### Finding the share of C replaced by Si that sets the volume per atom of Nb2CO (Imm2)

At which share of C replaced by Si does the volume per atom of Nb2CO (Imm2) reach 11.080 Å³, within 0.100 Å³? Calculations with PBEsol in VASP answer this. Only the values 0, 33.3, 66.7 and 100 % can be sampled in the calculations.

At 100 %, the first run gives 13.550 Å³.

Run one used the outermost setting, and the value came out too high. The remaining settings are all on one side. The search moved to 66.7 %. This run gave 12.728 Å³.

The value moved toward the target but did not reach it. The next run goes further, to 33.3 %. It gives 11.932 Å³.

The last step went the right way but not far enough. The next run is at 0 %, further on, and gives 11.037 Å³.

This value is close enough to the target. The search is complete after four runs.

The following table gives all runs above, in the sequence in which they were made.

```
share replaced (%)	volume per atom (Å³)
100	13.550
66.7	12.728
33.3	11.932
0	11.037
```